The aim is to find, among 12 crystals of space group P-6m2, a crystal with a maximum zone-centre phonon frequency without LO shift of 612 cm⁻¹, accepted within 20 cm⁻¹. Each candidate is calculated separately with MACE-MPA-0, using MACE 0.3.16.

The candidates are listed below together with their mean atomic mass, which does not need to be calculated.

```
candidate,mean atomic mass (u)
CsBa2AsCl2,92.2
Nb4CrN5,49.4
GaPd4Ge,94.7
Ni2GeP,55.2
KZn4SbO3,52.3
W2P3,92.1
CaMg4Zr,38.1
AlGaAg2O4,47.1
Ba2TlPCl2,96.8
Sc5GaN6,31.5
Lu2Se2S,108.0
ZnGa2GeO6,37.3
```

In earlier results for crystals of space group P-6m2, the maximum zone-centre phonon frequency without LO shift mostly falls as the mean atomic mass rises, so that a higher mean atomic mass goes with a lower maximum zone-centre phonon frequency without LO shift. The candidates are chosen accordingly. The first crystal to be calculated is Lu2Se2S, and the result is 353 cm⁻¹. The result is below the target. The search therefore moves to a crystal with a lower mean atomic mass, KZn4SbO3 (52.3 u), which gives 539 cm⁻¹. Because the value is too low, the search turns to CaMg4Zr, which has a lower mean atomic mass (38.1 u). The calculation gives 305 cm⁻¹. The calculation for CaMg4Zr did not follow the rule of thumb and moved away from the target. This means the mean atomic mass does not account for everything, and further candidates are tried. To bring the value up, the next candidate should have a lower mean atomic mass. The choice is Sc5GaN6, at 31.5 u, which gives 599 cm⁻¹. That meets the target of 612 cm⁻¹ within the tolerance, and the search stops after four runs.